## Which of the films that contain oxygen has the wanted electron affinity

This entry searches 10 films that contain oxygen for one with an electron affinity of 3.28 eV, within 0.10 eV. Candidates are calculated one by one with WC in GPAW. Before these calculations, all structures had been relaxed with PBEsol.

Known band gap, taken from earlier calculations, per candidate:

| candidate | crystal structure | film | band gap (eV) |
|---|---|---|---|
| LiGaO2(11-20) | R-3m | 4.4 Å | 2.041 |
| SiO2(001) | P4_12_12 | 8.8 Å | 3.731 |
| InCu3O2(0001) | R-3m | 13.0 Å | 0.339 |
| YNbO4(001) | P2/c | 5.3 Å | 4.101 |
| GeSnO4(010) | Cmmm | 13.1 Å | 0.847 |
| Ti3S2O4(001) | – | 7 Å, S at the surface | 0.978 |
| Zr3Hf2O10(110) | – | 7 Å, Hf at the surface | 3.323 |
| Ba2SnO4(001) | – | 13 Å, Ba at the surface | 2.513 |
| TiO2(010) | Pbca | 9.2 Å | 2.485 |
| ScAuO2(10-10) | P6_3/mmc | 13.9 Å | 1.876 |

For films that contain oxygen, earlier results indicate that the electron affinity is mostly smaller where the band gap is larger. The search uses this to decide which candidate to try. Starting with Ba2SnO4(001) gives an electron affinity of 1.26 eV. Too low, so the search moves to a smaller band gap. Ti3S2O4(001) has 0.978 eV and gives 5.92 eV. A straight line through the last two points meets the target near a band gap of 1.848 eV. Among those left, ScAuO2(10-10) is nearest with 1.876 eV. Its result is 3.34 eV. With 3.34 eV, ScAuO2(10-10) is close enough to 3.28 eV. The search ends after three runs.